The question addressed here is at which biaxial strain in the (0001) plane the volume per atom of SiC (P6_3mc) reaches 10.24 Å³, within 0.04 Å³, and calculations with UPET 0.3.1 at the PET-OMat-S level are used to answer it. Calculations are available only at -4.5, -3, -1.5 and 0 %, so the answer has to be drawn from these settings.

The search begins at 0 %, where the result is 10.49 Å³. The result so far was too high, and since stretching a crystal usually gives it more volume, the next run used −1.5 %, which gave 10.21 Å³. This lies within the tolerance, and the search ended there.